Finding the share of Al replaced by In at which AlBN2 (P3m1) reaches a given lattice parameter c

Aim: find the share of Al replaced by In at which AlBN2 (P3m1) has a lattice parameter c of 5.0320 Å (tolerance 0.0300 Å). Method: PBEsol, run in ABINIT 10.8.3. The available settings are 0, 33.3, 66.7 and 100 %. No runs are possible between or beyond them.

The first calculation, at 100 %, comes out at 5.1952 Å. An end setting was used first and its value is too high. Only one side is left to search, and 33.3 % comes next, with 4.8283 Å. The last two runs, joined by a straight line, meet the target at roughly 70 %. Using 66.7 %, the nearest available, gives 5.0129 Å. That meets the target of 5.0320 Å within tolerance. No further runs needed.